The question is which share of In replaced by Al gives GaIn4Sb3As2 (Cm) a density of 5.0 g/cm³, with a tolerance of 0.1 g/cm³. PBEsol calculations in VASP settle it. The choice is limited to 0, 37.5, 50, 87.5 and 100 %, since calculations are possible at these settings and at no others.

At 87.5 %, the first calculation gives 4.5 g/cm³.

That is too low, and one run does not show which way to go, so a second run follows at 37.5 %. It gives 5.2 g/cm³.

A linear estimate puts the target at roughly 52 %, so the next run is at 50 %, the closest setting. It gives 5.0 g/cm³.

That result is within the tolerance, and the search stops after three runs.

The table below lists every run described above, in the order in which they were made.

| share replaced (%) | density (g/cm³) |
|---|---|
| 87.5 | 4.5 |
| 37.5 | 5.2 |
| 50 | 5.0 |